Looking among 12 crystals that contain selenium for a density of 5.405 g/cm³ within 0.100 g/cm³. Density is calculated for one candidate at a time, with PET-OMat-S in UPET. Mean atomic mass, already known, for each candidate:

| candidate | mean atomic mass (u) |
|---|---|
| ZnCd3Se4 (P3m1) | 89.81 |
| Mg2TeSe (R3m) | 63.80 |
| BeCu2GeTe3Se (P1) | 83.81 |
| Cu3TeSe (Pm) | 79.44 |
| ScTlSe2 (R-3m) | 101.82 |
| Ti2NiSe2S2 (Cm) | 53.78 |
| Zn2BeSeS2 (P3m1) | 47.14 |
| Na2Se (antifluorite) | 41.65 |
| ZnPbSeS (P4/mmm) | 95.90 |
| Zn5Te4Se (Imm2) | 91.63 |
| InAgSe2 (P4/mmm) | 95.16 |
| Cu2SeO (P-4m2) | 55.52 |

In earlier results for crystals that contain selenium, the density is mostly higher when the mean atomic mass is higher. This is used to pick candidates.

Mg2TeSe first: 3.462 g/cm³.

The result is too low, so Zn5Te4Se follows, its mean atomic mass higher at 91.63 u. Result 5.373 g/cm³.

This is the crystal sought, found after two runs.